The search covers 8 crystals of space group Pm for a band gap of 2.139 eV, within 0.090 eV. Each candidate is run separately with WC in SIESTA 5.4.2.

The table lists the formation energy of each candidate, as known from earlier calculations.

| candidate | formation energy (eV/atom) |
|---|---|
| Ti2PdPtSi4 | −0.533 |
| Hf2TiSiO8 | −3.344 |
| Zr3Si3N8 | −1.405 |
| Hf3Si3N8 | −1.473 |
| Ti3Si3N8 | −1.455 |
| Mg2Zn5CdO8 | −1.762 |
| Ca4Cl5F3 | −3.227 |
| Hf3Ta5Si8 | −0.613 |

Since a higher formation energy has mostly meant a smaller band gap for crystals of space group Pm in earlier results, the next candidate is picked by its formation energy. First candidate: Zr3Si3N8, with a band gap of 1.848 eV. To go up, the next choice is Hf3Si3N8, whose formation energy of −1.473 eV/atom is lower. It gives 2.156 eV. This crystal fits the target, so the search stops here.